At which pressure does the mean nearest-neighbour distance of TiNbW2C4 (Pmm2) reach 2.157 Å, within 0.001 Å? We answer this with r2SCAN calculations in GPAW. We can only run the calculation at the following settings: 0, 5, 10 and 15 GPa.

We begin with 0 GPa, which gives 2.185 Å.
So far the result is too high. We know that pressure usually brings the atoms closer together, and this tells us which side to move to. The next setting is 10 GPa, and it gives 2.166 Å.
The linear estimate from the two latest results is about 14.7 GPa. The closest setting to that is 15 GPa, which gives 2.157 Å.
Since this lies within the tolerance, we stop here.